Which of 13 films with (100) faces has a minimum direct gap of 0.85 eV, within 0.10 eV? The minimum direct gap is calculated with PBE in VASP, one candidate at a time.

The following values of mean nearest-neighbour distance for the candidates come from earlier calculations.

| candidate | crystal structure | film | mean nearest-neighbour distance (Å) |
|---|---|---|---|
| Na4ZrCO6(100) | C2 | 14.0 Å | 1.83 |
| Mg2Zn3O5(100) | C2/m | 3.4 Å | 2.00 |
| Na2HgO2(100) | I4/mmm | 6.9 Å | 2.08 |
| NaCuO2(100) | C2/m | 11.5 Å | 1.98 |
| SiO2(100) | I4_1/amd | 5.3 Å | 1.69 |
| LiC(100) | Immm | 9.1 Å | 1.72 |
| YTaO4(100) | I-4m2 | 8.0 Å | 1.98 |
| Te5Se(100) | P2 | 17.4 Å | 2.75 |
| Ga5AsP4(100) | Imm2 | 7.9 Å | 2.37 |
| SnSiO4(100) | P2_1 | 4.6 Å | 1.70 |
| TiO2(100) | rutile | 11.6 Å | 1.89 |
| ZrO2(100) | P4_2/nmc | 3.6 Å | 2.00 |
| HfTiO4(100) | C2/m | 10.2 Å | 1.95 |

Among films with (100) faces, a larger mean nearest-neighbour distance mostly goes with a smaller minimum direct gap, according to earlier results. The choice of candidate follows this.

Calculated first, LiC(100) gives a minimum direct gap of 3.40 eV.

That is too high, so a crystal with a larger mean nearest-neighbour distance comes next: Na2HgO2(100), with 2.08 Å. It gives 0.87 eV.

Its result matches the target of 0.85 eV within the tolerance, and the search stops after two runs.